At which biaxial strain in the (001) plane does the in-plane stress of LuNbSi2O8 (I-4m2) come to 10.059 GPa, within 1.000 GPa? The following runs with PBEsol in VASP settle this. The workflow can run calculations only at -3, -1.5, +1.5 and +3 %.

The search begins with a run at -1.5 %, which gives -6.388 GPa.
The next run uses +3 %. It was chosen because the value so far is too low and because more stretching needs more tensile stress. The result is 9.950 GPa.
That is close enough to 10.059 GPa to fall within the tolerance, and the search stops after two runs.